Finding the strain along [100] under uniaxial stress that gives Ru2Mo (C2/m) a desired mean nearest-neighbour distance

The question addressed here is at which strain along [100] under uniaxial stress the mean nearest-neighbour distance of Ru2Mo (C2/m) reaches 2.6498 Å, within 0.0010 Å, and it is answered by PBEsol calculations in the unnamed plane-wave code. Calculations are available only at 0, +1, +2 and +3 %, so the answer can be given only in terms of these settings.

The search begins at +1 %, where the calculation yields 2.6350 Å. The present value is too low. Given that stretching a crystal usually moves its atoms apart, the appropriate step is towards +2 %, and the run at that setting returned 2.6426 Å.

From a straight line through the last two results, the target should be reached at about +2.9 %, and the run at the nearest available setting, +3 %, yields 2.6500 Å. This lies within the tolerance of the target, and the search therefore ends here.